This search looks for the thickness of a film with (001) faces at which the minimum direct gap of CaSe (rock salt) comes to 2.216 eV, within 0.010 eV, using PBE in FLEUR MaX-R8.1. The crystal structures come from a prior relaxation with r2SCAN. For this question, the workflow performs runs at 5.9, 8.8, 11.8 and 14.7 Å and at no intermediate setting.

The search begins at 8.8 Å, with a result of 2.278 eV.

To find the direction after a result above the target, we run at 14.7 Å and obtain 2.180 eV.

The results at 8.8 Å and 14.7 Å lie on either side of the target. A run at 11.8 Å, between them, yields 2.221 eV.

This lies within the tolerance of the target, so the search ends here.

For reference, the following table lists the runs described above in chronological order.

| thickness (Å) | minimum direct gap (eV) |
|---|---|
| 8.8 | 2.278 |
| 14.7 | 2.180 |
| 11.8 | 2.221 |